Among 8 crystals of space group Amm2, we want one whose minimum optical phonon frequency is 35.6 cm⁻¹, within 5.0 cm⁻¹. The minimum optical phonon frequency is calculated for each candidate in turn, with PET-OMat-S in UPET. We already have the bulk modulus of every candidate from earlier calculations. The table sums it up.

| candidate | bulk modulus (GPa) |
|---|---|
| Zr3Ta3In4 | 116.88 |
| Ta2Cr3CN4 | 296.86 |
| In4SbAsP2 | 47.66 |
| Si7C | 96.06 |
| Ni3Ru7 | 261.88 |
| TaW2MoC4 | 343.00 |
| Si3SnC4 | 178.15 |
| Y3Hf3CoHg2 | 66.52 |

Earlier results for crystals of space group Amm2 show that a higher bulk modulus mostly goes with a higher minimum optical phonon frequency. We use that to guide the choice. First up is Ta2Cr3CN4, with a minimum optical phonon frequency of 103.6 cm⁻¹. Since the value is too high, we try Zr3Ta3In4, which has a lower bulk modulus of 116.88 GPa. Result: 50.2 cm⁻¹. The straight line through the two most recent results hits the target at about 67.67 GPa in bulk modulus. Nearest remaining is Y3Hf3CoHg2, at 66.52 GPa, giving 37.8 cm⁻¹. The search is done, since this crystal is the match. Total: three runs.